Which of the crystals of three elements meets a set volume per atom

This search looked for a volume per atom of 10.420 Å³, within 0.800 Å³, among 11 crystals of three elements. The volume per atom was computed candidate by candidate with PBE+D3(BJ) in SIESTA.

Known values of the mean atomic mass for the candidates were as follows.

| candidate | mean atomic mass (u) |
|---|---|
| Al2PN (R3m) | 24.7 |
| Mg2SbCl (R3m) | 51.5 |
| Zn4SeS3 (P3m1) | 54.6 |
| Na6BiAs (P-6m2) | 52.7 |
| In2SbP (P-4m2) | 95.6 |
| HgCdTe2 (P-4m2) | 142.1 |
| Li2CuF4 (P2_1/c) | 21.9 |
| MgCdTe2 (P-4m2) | 98.0 |
| MgCdCl4 (C2/m) | 46.4 |
| InCuO2 (R-3m) | 52.6 |
| Ga4Se3S (P3m1) | 68.5 |

For crystals of three elements, earlier results indicated that the volume per atom was mostly larger when the mean atomic mass was higher. Candidates were picked on that basis. Candidate 1, Zn4SeS3, gave a volume per atom of 20.127 Å³. Too high. A lower mean atomic mass was sought, and Li2CuF4, at 21.9 u, gave 9.917 Å³. The match was found here, after two runs.